Calculations with MACE-MPA-0 in MACE were used to determine the share of Ga replaced by Sn at which the lattice parameter b of AlGa2N3 (Imm2) reaches 9.5761 Å, within 0.0100 Å. No settings other than 0, 5.56, 10 and 25 % were considered in the calculations.

At 25 %, the first run yields 9.7795 Å.

The extreme setting used first gave too high a value. Consequently, only the settings on one side were left to be tried, and the run with 10 % followed, yielding 9.6203 Å.

By a linear estimate from the last two runs, the target lies at about 5.8 %. The run is made at the nearest available setting, 5.56 %, and gives 9.5816 Å.

This value lies within the tolerance, so the search was concluded after three runs.

A complete record of the runs, arranged in the order in which they were made, is given in the table below.

| share replaced (%) | b (Å) |
|---|---|
| 25 | 9.7795 |
| 10 | 9.6203 |
| 5.56 | 9.5816 |